The objective was a volume per atom of 15.036 Å³ (tolerance 0.010 Å³) for TiFePd6 (P4/mmm), adjusted through the strain along [110] under uniaxial stress. Runs were done in MACE with MACE-MPA-0. Runs were restricted to -1.2, 0, +1.2 and +2.4 %.

The first run, at -1.2 %, gave 14.966 Å³. It was known that stretching a crystal usually gives it more volume. As the current value was too low, the search moved to 0 %, which gave 15.042 Å³.

This was within the tolerance, and the search ended after two runs. An interpolation between the runs put exactly 15.036 Å³ at approximately -0.09 %.